Which of 8 crystals that contain palladium has an elastic constant C33 of 161.75 GPa, within 6.00 GPa? To answer this, the elastic constant C33 was calculated for one candidate at a time with PET-OMat-S in UPET. Each candidate's volume per atom has been obtained in earlier calculations. The values are summarised in the following table.

```
candidate,structure,volume per atom (Å³)
Pd4SiGe,P4/mmm,16.31
Mn3CoNiPd,P4mm,13.05
FeCoPd,P3m1,12.88
PdIrSi,P-62m,14.45
Hf2CoPd3Si4,P-4m2,15.20
NiPd2IrSi2,P3m1,14.36
PdPb,NiAs type,22.81
Fe3Pd2Pt,P4/mmm,13.86
```

Among crystals that contain palladium, a larger volume per atom has mostly gone with a lower elastic constant C33 in earlier results, and the choice of candidates follows this trend.

1. First in line is Fe3Pd2Pt, yielding 252.85 GPa.
2. Too high. A crystal with a larger volume per atom is chosen, Pd4SiGe (16.31 Å³), and gives 162.99 GPa.

This matches 161.75 GPa within the tolerance, and the search ends with this crystal.